Finding a crystal with a target substitution energy among point defects in crystals that contain selenium

To find a substitution energy of -0.528 eV, within 0.100 eV, among 9 point defects in crystals that contain selenium, I ran rev-vdW-DF2 calculations in CP2K for one candidate after another.

From earlier calculations, the change in volume per atom is already available for all candidates:

| candidate | crystal structure | defect | change in volume (%) |
|---|---|---|---|
| TaWSe2S2 | P-6m2 | Sb-doped, cell of 24 atoms | 1.4 |
| WSeS | P-3m1 | As-doped, +1.5% biaxial strain in the (0001) plane, cell of 24 atoms | -0.5 |
| TiPtTe2Se2 | Pm | S-doped, cell of 24 atoms | -0.8 |
| TaSn2Se4S2 | P3m1 | N-doped, cell of 36 atoms | -0.4 |
| Sn3Se4S2 | Cm | Sb-doped, cell of 27 atoms | 0.0 |
| WMoTe2Se2 | P-6m2 | S-doped, cell of 24 atoms | -1.8 |
| HfSnSe4 | P-3m1 | In-doped, cell of 24 atoms | -0.6 |
| TaTeSe | P-6m2 | Nb-doped, cell of 24 atoms | 0.0 |
| Hf2TeSe3 | P3m1 | S-doped, cell of 24 atoms | -0.8 |

Earlier results for point defects in crystals that contain selenium show that those with a larger change in volume per atom mostly also have a higher substitution energy, and this is used to guide the choice of candidates.

For the first candidate, Sb-doped Sn3Se4S2, the substitution energy comes out as 1.260 eV. Since the result is above the target, I chose a crystal with a smaller change in volume per atom, namely S-doped TiPtTe2Se2 (-0.8 %), which gave -0.458 eV. This is the crystal in question, and the search ends after two runs.